# Finding the pressure at which HgO (C2/c) has the wanted lattice parameter b

We want to find the pressure at which the lattice parameter b of HgO (C2/c) comes to 3.424 Å, to within 0.009 Å, using HSE06+D3 calculations in VASP 6.6.1. We can run the calculation at 0, 1.5, 3, 4.5 and 6 GPa, but not at settings between these values.

At 4.5 GPa, the starting point, the result is 3.451 Å.

Our current value was too high. Physics helps here: pressure usually shortens the lattice parameters. That fixes the side of the next setting, 6 GPa, and the run there gave 3.419 Å.

That meets the target of 3.424 Å within the tolerance, which ends the search after two runs.